Dependence of the density of Ta2WMoSe8 (P3m1) on strain along [11-20] under uniaxial stress

The strain along [11-20] under uniaxial stress is varied until the calculated density of Ta2WMoSe8 (P3m1) comes within 0.008 g/cm³ of 8.622 g/cm³. All runs use PBE+D3(BJ) in GPAW. Runs are restricted to the settings -1.5, -0.75, 0, +0.75 and +1.5 %.

Starting at 0 %, the calculation gives 8.578 g/cm³. At this stage the result was too low. It is known that stretching a crystal usually lowers its density. Accordingly, the search moved to −1.5 %, where the calculated value was 8.664 g/cm³.

Drawing a straight line through the two latest results gives about −0.77 % for the target. The run is made at −0.75 %, the nearest available setting, and yields 8.619 g/cm³. This result lies within the tolerance, and the search ended.